The task is to find the pressure at which the lattice parameter c of TaVO5 (I4mm) reaches 8.6052 Å, within 0.0300 Å, using PBE calculations in ABINIT 10.8.3. The available settings were limited to 0, 4, 8 and 12 GPa.

Starting at 8 GPa, the calculation gives 8.8179 Å.

The value so far is too high. Since pressure usually shortens the lattice parameters, the next setting is 12 GPa, which gives 8.5935 Å.

Here the target of 8.6052 Å is met within the tolerance, after two runs in total.